The lattice parameter b of FeSbS (P2_1/c) should come to 5.73 Å, within 0.01 Å. The question is which share of Sb replaced by As achieves this, and PBEsol calculations in VASP 6.6.1 settle it. The calculations could be run only at 0, 25, 50, 75 and 100 %.

The search begins at 25 %, which gives 5.79 Å. The result lies above the target. A second run, at 0 %, is needed to find the direction. It yields 5.84 Å. Drawing a straight line through the last two results points to about 55 %. The closest setting we can use is 50 %. It gives 5.73 Å. It lies within the tolerance of the target. No further run is needed.